The biaxial strain in the (0001) plane that brings GaN (wurtzite) to a chosen volume per atom

The goal is to find the biaxial strain in the (0001) plane at which the volume per atom of GaN (wurtzite) comes to 10.94 Å³, give or take 0.02 Å³. The tool for this is Tersoff, run in LAMMPS 22 Jul 2025. Runs were possible at a fixed set of values, namely -3, -2, -1 and 0 %.

At 0 %, the first calculation yields 11.38 Å³.

The result is too high. Basic physics says that stretching a crystal usually gives it more volume. This makes -2 % the sensible next setting. It returns 11.08 Å³.

Following a straight line through the last two points leads to about -2.9 %. The nearest setting on offer is -3 %, and it yields 10.93 Å³.

That is within the tolerance, so the search ends here.